## Choice of shear strain between [001] and [110] for a required mean nearest-neighbour distance in SnS2 (Fd-3m)

For SnS2 (Fd-3m), which shear strain between [001] and [110] gives a mean nearest-neighbour distance of 2.5695 Å within 0.0004 Å? Calculations with r2SCAN in the unnamed plane-wave code answer this. Runs are possible at 0, +1.8, +3.6 and +5.4 % only.

Start at 0 %. Result: 2.5778 Å. Too high on the first run, which used an end setting. The remaining settings all lie on one side. Next: +1.8 %. Result: 2.5749 Å. A linear estimate puts the target near +5.2 %. The run at +5.4 %, the nearest available, gives 2.5694 Å. The result is close enough to 2.5695 Å. The search ends here, after three runs.